Which of 11 crystals of space group I-42d that contain sulfur has a band gap of 2.5 eV, within 0.1 eV? We answer this by calculating candidates one by one with r2SCAN in the unnamed plane-wave code.

The table below lists the formation energy of each candidate, taken from earlier calculations.

| candidate | formation energy (eV/atom) |
|---|---|
| GaAuS2 | −0.464 |
| MgZnS2 | −1.320 |
| Mg2SeS | −1.562 |
| NaInS2 | −1.087 |
| NaAlS2 | −1.441 |
| NaGaS2 | −1.153 |
| MgHgS2 | −0.942 |
| AlAgS2 | −0.934 |
| Cd2SeS | −0.792 |
| AlCuS2 | −0.992 |
| InAgS2 | −0.595 |

The choice is guided by a trend seen in earlier results for crystals of space group I-42d that contain sulfur: a higher formation energy mostly comes with a smaller band gap.

A first calculation for GaAuS2 yields a band gap of 0.4 eV. The result is too low. Following the rule of thumb, we pick AlCuS2, which has a lower formation energy of −0.992 eV/atom, and obtain 2.3 eV. From a linear estimate based on the last two candidates, a formation energy of about −1.048 eV/atom should meet the target. The nearest remaining crystal is NaInS2, with −1.087 eV/atom, and its result is 2.5 eV. This crystal is the one we were looking for, found after three runs.